# Which of the crystals of space group R3m has the minimum direct gap we want

We look for a crystal with a minimum direct gap of 4.70 eV, within 0.10 eV, among 9 crystals of space group R3m, calculating one candidate after another with PBE in GPAW. The crystal structures had already been relaxed with PBEsol before these calculations were made.

What we do know beforehand is the mean atomic mass of every candidate, as follows.

```
candidate    mean atomic mass (u)
LiGaTeS                     59.08
KGaTeS                      67.12
ZnBeS2                      34.63
GaAlAs2                     61.64
HgPbAsBr                   140.65
Si3GeO8                     23.74
NaGaTeS                     63.09
Al2Ga2SbAs3                 67.49
Zr2NiPtSn2                 112.27
```

Looking at earlier results for crystals of space group R3m, a higher mean atomic mass generally comes with a smaller minimum direct gap. This trend, limited to crystals of space group R3m, shapes the search.

For GaAlAs2, the first crystal calculated, the minimum direct gap is 0.92 eV.

Too low, so we turn to a lower mean atomic mass, choosing ZnBeS2 (34.63 u), which gives 3.34 eV.

To bring the value up, the next choice has a lower mean atomic mass: Si3GeO8, at 23.74 u, giving 4.76 eV.

This is the crystal being sought, so the search ends here.